At which biaxial strain in its plane does the electron affinity of BiSbTe3 (single layer) come to 4.631 eV, within 0.030 eV? This is determined with PBEsol in GPAW. Computations were restricted to 0, +1.5, +3 and +4.5 %.

The calculation at 0 % comes first and gives 4.393 eV. The value from the first run, made at an extreme setting, is below the target. The search therefore moves to the settings on one side, starting with +1.5 %, which gives 4.629 eV. This lies within tolerance, so the search stops after two runs.